This record asks which of 10 crystals that contain lanthanum has a maximum zone-centre phonon frequency without LO shift of 649.26 cm⁻¹, to within 20.00 cm⁻¹. The maximum zone-centre phonon frequency without LO shift is calculated for one candidate at a time with PET-OMat-S in UPET 0.3.1.

Values of bulk modulus from earlier calculations are listed for every candidate below.

```
candidate,structure,bulk modulus (GPa)
La2Ge,P6_3/mmc,49.7
La2Ga5In5Co,I-4m2,42.5
La2ZnPt,P4/mmm,58.1
La2CoCuSb4,P-4m2,64.9
LaNdH6,R-3m,78.6
LiLaCdP2,Pmmm,57.6
La2TiRuO6,R-3,179.4
LaCoNiGe2,I-4m2,103.1
LaAs,rock salt,62.5
LaAlO3,cubic perovskite,192.5
```

Among crystals that contain lanthanum, a higher bulk modulus has mostly gone with a higher maximum zone-centre phonon frequency without LO shift in earlier results. The search used this as a guide. A first calculation for LaCoNiGe2 returns 246.44 cm⁻¹. To bring the value up, a candidate with a higher bulk modulus is needed. La2TiRuO6, whose bulk modulus is 179.4 GPa, gives 660.60 cm⁻¹. The search ends with this crystal, whose result is within the tolerance.